Which of 8 crystals with the zinc-blende structure has a mean nearest-neighbour distance of 2.55 Å, within 0.03 Å? The mean nearest-neighbour distance is calculated for one candidate at a time with r2SCAN0 in VASP 6.6.1.

For each candidate the mean atomic mass is known beforehand:

| candidate | mean atomic mass (u) |
|---|---|
| GaP | 50.3 |
| ScN | 29.5 |
| BeS | 20.5 |
| BeO | 12.5 |
| InP | 72.9 |
| AlN | 20.5 |
| HgS | 116.3 |
| GaSb | 95.7 |

Earlier results for crystals with the zinc-blende structure show that those with a higher mean atomic mass mostly have a larger mean nearest-neighbour distance, which guides the choice of candidates.

For BeS, the first candidate, the mean nearest-neighbour distance comes out as 2.10 Å. To raise the result, InP, with a higher mean atomic mass of 72.9 u, is calculated next: 2.54 Å. This meets the target of 2.55 Å within the tolerance, so the crystal is the one looked for.